The question here is at which strain along [001] under uniaxial stress the minimum direct gap of MgZnO2 (Pmn2_1) reaches 1.81 eV, within 0.01 eV. We answer it with PBE calculations in VASP 6.6.1. The available settings are limited to -1.5, 0, +1.5 and +3 %.

Our first try is at 0 %, which gives 1.79 eV.

Too low so far. To see which way the value moves, we make a second run at -1.5 %, which gives 1.84 eV.

The target of 1.81 eV sits between the results for -1.5 % and 0 %, two neighbouring settings, but neither comes within the tolerance. The search therefore ends with no setting found. The closer result belongs to 0 % at 1.79 eV, and a straight line between the two gives about -0.6 % as the point where the target would be met.